## Searching crystals of space group Imma for a target effective hole mass

Which of 12 crystals of space group Imma has an effective hole mass of 1.688 mₑ, within 0.090 mₑ? The effective hole mass is determined for one candidate at a time with VASP 6.6.1 using PBE. Previous calculations have established the band gap for each candidate, and the table that follows gathers these results.

| candidate | band gap (eV) |
|---|---|
| TiZnNiO4 | 0.552 |
| MgZnSiO4 | 2.959 |
| MgAlGaO4 | 3.748 |
| Zr2SnN4 | 1.254 |
| SrSnSe2 | 0.423 |
| Si5Ge2 | 0.318 |
| Pb2SeS | 0.369 |
| ScInCdO4 | 1.839 |
| AlGaH6 | 1.139 |
| Si4Ge | 0.491 |
| ZrSnS4 | 0.306 |
| Y2TaBiO7 | 2.177 |

Earlier results for crystals of space group Imma point to a common trend: where the band gap is larger, the effective hole mass is mostly larger as well. This relation guided the choice of candidates.

The search starts with TiZnNiO4, for which the calculation gives 1.433 mₑ. Too low a result leads next to AlGaH6, whose band gap of 1.139 eV is larger, and the calculation gives 0.545 mₑ. Contrary to the guiding rule, the result for AlGaH6 lies further from the target, so factors other than the band gap also play a part. Because the last value is too low, MgZnSiO4 is chosen next for its larger band gap of 2.959 eV, yielding 1.163 mₑ. As the result falls short of the target, the search turns to a crystal with a larger band gap, namely MgAlGaO4 (3.748 eV), and obtains 1.691 mₑ. The crystal thus satisfies the requirement, and the search concluded after four runs.